A minimum direct gap of 2.628 eV, within 0.100 eV, was sought among 11 crystals that contain gallium by calculating one candidate at a time with TPSS in VASP 6.6.1. The following table gives the formation energy of the candidates, taken from earlier calculations.

```
candidate    structure  formation energy (eV/atom)
ZnGa4CdO8        F-43m                     -1.7611
Ga2Si2O7          C2/m                     -2.3842
LiGaO2        I4_1/amd                     -2.0284
YSc2GaN4          R-3m                     -1.4209
Ga4As3P             Pm                     -0.3449
Al2Ga3InAs6       P3m1                     -0.3405
AlGa2As2P        I-4m2                     -0.4071
Ga5InN6           P3m1                     -0.3692
Al3GaOs2            C2                     -0.4790
Sc2GaInS6        P-6m2                     -1.1362
Y2GaN3              Cm                     -1.1053
```

Among crystals that contain gallium, a higher formation energy has been found in earlier results to go mostly with a smaller minimum direct gap, and the choice of candidates was guided accordingly.

For Y2GaN3, the first candidate, the calculation gave 1.214 eV. As the value fell short of the target, Ga2Si2O7, whose formation energy is lower at -2.3842 eV/atom, was calculated next and gave 3.760 eV. According to a linear estimate, a formation energy of about -1.8156 eV/atom is required. The nearest candidate left is ZnGa4CdO8, at -1.7611 eV/atom, which gave 2.033 eV. The two most recent results, joined by a straight line, point to a formation energy of roughly -1.9758 eV/atom. LiGaO2, with -2.0284 eV/atom, is the nearest remaining candidate, and its calculation gave 3.732 eV. A formation energy between -2.0284 eV/atom and -1.7611 eV/atom was indicated for the wanted crystal by the results obtained so far and by the rule that guided the search. No remaining candidate has a formation energy within that range, and the search was concluded with no crystal found after four runs. The closest value among the crystals examined was 2.033 eV, for ZnGa4CdO8.